The runs below search for the strain along [0001] under uniaxial stress that gives LaGaO3 (R-3c) a volume per atom of 11.798 Å³, allowing 0.007 Å³ either way. They were done with r2SCAN+D4 in the unnamed code. Within this data set, results can only be looked up at -0.75, 0, +0.75 and +1.5 %.

Starting at 0 %, the calculation gives 11.701 Å³. The current value is too low, and stretching a crystal usually gives it more volume. The search therefore moves to +1.5 %, which gives 11.796 Å³. This meets the target of 11.798 Å³ within the tolerance. The search took two runs in total.